How we set the band gap of Al2GaAs2P (Imm2) by changing the shear strain between [100] and [001]

What we set out to find was the shear strain between [100] and [001] that brought the band gap of Al2GaAs2P (Imm2) to 1.692 eV within 0.020 eV, using HSE06+D3(BJ) calculations in VASP 6.6.1. We did not relax the structures in these runs. That had been done beforehand with PBEsol. Only the settings 0, +2.25, +4.5 and +6.75 % are admissible for the calculations.

To begin with we ran at 0 %, and the result was 2.131 eV. That first run, at the outermost setting, gave a value that was too high. Nothing lay past it, so we went the other way to +2.25 %, and the result was 2.027 eV.

The direction was right, but we had not gone far enough. We continued to +4.5 %, which came out at 1.872 eV. Going by a straight line through the two latest results, the target sat at roughly +7.1 %. The closest setting on offer was +6.75 %, which came out at 1.694 eV. That landed within the tolerance, which ended the search.

For reference, this is every run we made, listed in the order we made them.

<table>
<tr><th>strain (%)</th><th>band gap (eV)</th></tr>
<tr><td>0</td><td>2.131</td></tr>
<tr><td>2.25</td><td>2.027</td></tr>
<tr><td>4.5</td><td>1.872</td></tr>
<tr><td>6.75</td><td>1.694</td></tr>
</table>